Using PET-OMAD-S in UPET, we vary the strain along [0001] under uniaxial stress for Ti2InN (P6_3/mmc) until its volume per atom comes to 14.06 Å³, within 0.02 Å³. Only the settings -1.5, 0, +1.5 and +3 % are available for runs.

At 0 %, the first result is 14.01 Å³.

Because stretching a crystal usually gives it more volume, a value that is too low calls for +1.5 % next. This run gives 14.10 Å³.

Neither 0 % nor +1.5 % gives a result within the tolerance, although the target of 14.06 Å³ lies between them and no setting lies between the two. Of these, +1.5 % is closest, with 14.10 Å³. Drawing a straight line between the two results, the target would be reached at about +0.8 %.